The question was which of 8 crystals that contain germanium would give an effective hole mass of 0.37 mₑ, with a tolerance of 0.05 mₑ. Candidates were calculated one after the other with rev-vdW-DF2 in VASP.

We started from the band gap of the candidates, which earlier calculations had already provided, as given below.

| candidate | structure | band gap (eV) |
|---|---|---|
| AlGePS | P3m1 | 0.809 |
| SiGe3O8 | C2/m | 2.099 |
| Zn2GeO3 | P3m1 | 0.700 |
| MgGeSn4O6 | P4mm | 0.766 |
| Ge7SnSe6S2 | Pm | 0.591 |
| Ge2Sb2S5 | P-3m1 | 0.379 |
| Ga2Ge2O5 | P-3m1 | 0.714 |
| ScGe2SbTe5 | P3m1 | 0.405 |

Among crystals that contain germanium, earlier results indicated that the effective hole mass was mostly larger where the band gap was larger. The search was guided by this. MgGeSn4O6 was taken first, and its effective hole mass came out at 1.57 mₑ. With the result too high, we chose Ge2Sb2S5, whose band gap of 0.379 eV was smaller. Its calculation gave 0.36 mₑ. That result matched 0.37 mₑ within the tolerance, so the search stopped after two runs.